Here the question is which crystal among 11 crystals that contain nitrogen reaches a band gap of 3.07 eV, within 0.10 eV. We calculate the band gap candidate by candidate with PBEsol in the unnamed plane-wave code. We can use the mean atomic mass, which is already known for all candidates, and which the table below lists.

```json
[
  {"candidate": "ScAlN2", "structure": "I4_1/amd", "mean atomic mass (u)": 24.99},
  {"candidate": "HfN", "structure": "CsCl type", "mean atomic mass (u)": 96.25},
  {"candidate": "Na2CN2", "structure": "C2/m", "mean atomic mass (u)": 17.20},
  {"candidate": "Ni3N", "structure": "P6_322", "mean atomic mass (u)": 47.52},
  {"candidate": "ZrN", "structure": "rock salt", "mean atomic mass (u)": 52.62},
  {"candidate": "AlN", "structure": "Fm-3m", "mean atomic mass (u)": 20.49},
  {"candidate": "GaN", "structure": "I4mm", "mean atomic mass (u)": 41.87},
  {"candidate": "Ni3CuN", "structure": "Pm-3m", "mean atomic mass (u)": 50.73},
  {"candidate": "LaTiO2N", "structure": "Pmma", "mean atomic mass (u)": 46.56},
  {"candidate": "CrN", "structure": "Pmmn", "mean atomic mass (u)": 33.00},
  {"candidate": "ScGa7N8", "structure": "Cm", "mean atomic mass (u)": 40.32}
]
```

For crystals that contain nitrogen, earlier results suggest that a higher mean atomic mass mostly goes with a smaller band gap. This trend helps us decide which candidate to try next.

As a first candidate we take ScGa7N8, which gives 2.12 eV. Too low. A crystal with a lower mean atomic mass should bring us closer, so we try ScAlN2 with 24.99 u, which gives 0.86 eV. The rule of thumb fails for ScAlN2, whose result lies further from the target than before. The mean atomic mass alone does not settle the matter, and we carry on. Because the value is below the target, we look for a lower mean atomic mass and take Na2CN2 (17.20 u). Its result is 3.12 eV. That makes this crystal the one sought, and no further candidates need to be checked.